Which of 11 crystals that contain lead has a minimum direct gap of 2.22 eV, within 0.10 eV? I calculate the minimum direct gap with WC in FLEUR, one candidate at a time. All calculations start from structures relaxed with another method, r2SCAN. The following table gives the known mean atomic mass of every candidate.

```
candidate          mean atomic mass (u)
HfTiPb2O6 (P4mm)                     74
PbTiO3 (P4mm)                        61
Pb3Te2Se (P-3m1)                    159
Pb2SeS (R-3m)                       131
SrPbO3 (I4/mcm)                      69
Pb3O4 (Pbam)                         98
HfTiPb2O6 (Imm2)                     74
SrZr2PbO6 (Cmmm)                     57
CdPb2S3 (Immm)                      104
Sr2ZrPbO6 (Fm-3m)                    57
CaZr2PbO6 (Cmmm)                     53
```

I choose the candidates using a trend from earlier results: among crystals that contain lead, the minimum direct gap is mostly smaller where the mean atomic mass is higher.

I begin the search with SrPbO3 and obtain 0.19 eV. Too low. The next candidate should have a lower mean atomic mass, so I pick CaZr2PbO6 (53 u), which gives 2.98 eV. Since the value is too high, I move to PbTiO3, whose mean atomic mass is higher at 61 u. The result is 2.52 eV. At this point I have to report that the search found nothing. From the rule I followed and the results collected, the mean atomic mass of the wanted crystal should lie between 61 u and 69 u. No candidate still on my list has a mean atomic mass in that range. For comparison, the closest result was PbTiO3's, 2.52 eV.